This search asks at which biaxial strain in its plane the band gap of Mo2SeS3 (single layer) reaches 1.50 eV, within 0.02 eV. PBE calculations in GPAW answer it. For this question, the data set offers runs at 0, +0.5, +1 and +2 % and nowhere else.

The search begins at 0 %, which gives 1.59 eV. A value that is too high at the outermost setting leaves only one direction open. The search therefore tries +1 % next and obtains 1.39 eV. A straight line through the two latest runs hits the target at roughly +0.45 %. At +0.5 %, the nearest available setting, the result is 1.50 eV. The target, 1.50 eV, is reached within the tolerance, and the search stops.